Calculations with PBE+D3(BJ) in GPAW were run to find the pressure that brings the lattice parameter a of HfSe2 (CdI2 type) to 3.6982 Å, within 0.0040 Å. At present, runs can be set up at 0, 1, 2, 3 and 4 GPa only.

A first run at 0 GPa results in 3.7157 Å. Because pressure usually shortens the lattice parameters, a value that is too high calls for a move toward 2 GPa. The run there gives 3.6762 Å. According to a straight line through the last two runs, about 0.9 GPa should meet the target. The run at 1 GPa, the closest setting, gives 3.6955 Å. This meets the target: at 1 GPa, the value is 3.6955 Å, after three runs in total.